The question is which of 17 crystals of two elements reaches a band gap of 2.2 eV, within 0.2 eV. Each candidate is calculated in turn, with r2SCAN+rVV10 in the unnamed plane-wave code. For every candidate, the mean atomic mass is known in advance. It is listed below.

```
candidate	mean atomic mass (u)
BeI2 (CdI2 type)	87.6
CaF2 (Pnma)	26.0
PbO2 (CdI2 type)	79.7
LaTe (rock salt)	133.3
AgO (I4_1/a)	61.9
SiI4 (Pa-3)	107.1
MgS (zinc blende)	28.2
Si3N4 (P6_3/m)	20.0
RhTe2 (P-3m1)	119.4
Ta2O5 (I4/mmm)	63.1
NiCl2 (R-3m)	43.2
FeGe (P6/mmm)	64.2
Rh2O3 (R-3c)	50.8
BaH2 (Pnma)	46.4
AlAs (zinc blende)	51.0
CdSe (wurtzite)	95.7
GeTe (Fm-3m)	100.1
```

Among crystals of two elements, a higher mean atomic mass mostly goes with a smaller band gap, according to earlier results. We use this to choose the next candidate.

Run 1 is for Si3N4. It gives 5.0 eV. This is too high. The next choice is AgO, whose mean atomic mass is higher, at 61.9 u. It gives 0.2 eV. A straight line through the last two results puts the target at a mean atomic mass of about 44.4 u. Of the candidates left, NiCl2 comes nearest with 43.2 u, and it gives 2.2 eV. The result is within the tolerance. This crystal is the answer. The search took three runs.